# Searching palladium-doped crystals for a target change in volume per atom

We seek, among 8 palladium-doped crystals, a crystal whose change in volume per atom equals 1.661 % to within 0.100 %, calculating the change in volume per atom of each candidate in turn with UPET using PET-OMat-S.

The table below lists the distance to the site's neighbours of each candidate, taken from earlier calculations.

\begin{tabular}{lrrr}
\hline
candidate & crystal structure & defect & mean distance to neighbours (Å) \\
\hline
AlCuO2 & P6\_3/mmc & Pd-doped, cell of 32 atoms & 2.01 \\
ZnTe & zinc blende & Pd-doped, cell of 32 atoms & 2.65 \\
TiNiSi4 & R-3m & Pd-doped, cell of 24 atoms & 2.47 \\
Co & fcc & Pd-doped, cell of 27 atoms & 2.55 \\
Bi2SeO2 & I4/mmm & Pd-doped, cell of 25 atoms & 2.54 \\
Ni4As3Se5 & R3 & Pd-doped, cell of 24 atoms & 2.55 \\
Au & fcc & Pd-doped, cell of 27 atoms & 2.92 \\
Al2Au & antifluorite & Pd-doped, cell of 24 atoms & 2.56 \\
\hline
\end{tabular}

The choice of candidates was guided by earlier results for palladium-doped crystals, in which a larger distance to the site's neighbours is mostly accompanied by a smaller change in volume per atom.

Beginning with Pd-doped ZnTe, one obtains a change in volume per atom of -0.184 %.

Too low a result leads next to Pd-doped TiNiSi4, whose distance to the site's neighbours of 2.47 Å is smaller, and the calculation gives 2.500 %.

Drawing a straight line through the two most recent results places the target at a distance to the site's neighbours of roughly 2.53 Å, which leads to Pd-doped Bi2SeO2 (2.54 Å) and a result of 4.721 %.

Contrary to the guiding rule, the result for Pd-doped Bi2SeO2 lies further from the target, so factors other than the distance to the site's neighbours also play a part. As the result exceeds the target, the search turns to a crystal with a larger distance to the site's neighbours, namely Pd-doped Co (2.55 Å), and obtains 1.728 %.

This crystal is therefore the one that was sought, and the search ended there.